We look for a crystal with an electron affinity of 4.521 eV, within 0.050 eV, among 9 films that contain aluminium, calculating one candidate after another with PBEsol in GPAW. Previous calculations supply the band gap of all the candidates, gathered in the table below.

| candidate | crystal structure | film | band gap (eV) |
|---|---|---|---|
| Al5As4P(100) | Imm2 | 6.0 Å | 0.22 |
| Al2GaAs3(100) | I-4m2 | 4.0 Å | 1.74 |
| AlIn2P2N(11-20) | P3m1 | 7.7 Å | 0.92 |
| AlInSbAs(11-20) | R3m | 8.7 Å | 0.90 |
| InAlSb2(11-20) | P3m1 | 8.9 Å | 1.00 |
| AlInSbP(11-20) | R3m | 8.4 Å | 0.88 |
| Al2InSbAs2(100) | Imm2 | 10.5 Å | 0.50 |
| AlInO3(11-20) | R3c | 5.2 Å | 1.65 |
| AlGa2P3(11-20) | P3m1 | 5.8 Å | 0.38 |

For films that contain aluminium, past results indicate that the band gap and the electron affinity tend to move in opposite directions. A larger band gap therefore points to a smaller electron affinity, which informs the next choice.

The first candidate is Al5As4P(100), with an electron affinity of 5.174 eV. The last result is too high. Going to a larger band gap means AlInSbAs(11-20), with 0.90 eV, and its result is 4.060 eV. A straight line through the last two points suggests a band gap near 0.62 eV. Of those left, Al2InSbAs2(100) (0.50 eV) comes closest, and yields 4.424 eV. From the last two results, the linear estimate is a band gap of about 0.39 eV. AlGa2P3(11-20) comes nearest among those not yet tried, with 0.38 eV, and gives 5.107 eV. So the search stops short. Taken together with the rule that has guided it, the results so far place the wanted band gap between 0.38 eV and 0.50 eV, and not one of the candidates left to try lies there. Of everything calculated, Al2InSbAs2(100) came nearest, with 4.424 eV.